The search concerns 10 crystals of four elements, of which one with a transverse speed of sound of 4.8 km/s (within 0.1 km/s) is wanted. Each transverse speed of sound is calculated separately with PET-MAD-S 1.6 in UPET 0.3.1. The table below lists the mean nearest-neighbour distance of the candidates as known from earlier calculations.

```
candidate,structure,mean nearest-neighbour distance (Å)
CsPbCl2F,Cmmm,2.84
VInS2O2,Cmmm,2.06
Al2B4AsP5,Pmm2,2.07
Cu3Ag2PdSn2,Pm,2.72
YSc2InN4,I4/mmm,2.30
Nb2MoCN2,P3m1,2.21
Y6AlGaC2,Fm-3m,2.63
Cs2Pb2Br3Cl3,Pmmm,3.12
ScGa2In3N6,Cm,2.03
Mg4TeSeS2,P3m1,2.51
```

Among crystals of four elements, a lower transverse speed of sound is mostly seen where the mean nearest-neighbour distance is larger, according to earlier results. This guides the selection.

A transverse speed of sound of 1.5 km/s is obtained for the first candidate, Cs2Pb2Br3Cl3. The result falls short of the target, and a candidate with a smaller mean nearest-neighbour distance is therefore chosen, namely YSc2InN4 (2.30 Å). It yields 4.6 km/s. Linear estimation from the last two results gives a mean nearest-neighbour distance of about 2.25 Å. The nearest remaining candidate, Nb2MoCN2 (2.21 Å), is calculated and gives 4.8 km/s. With this result, the search is concluded. This crystal meets the target.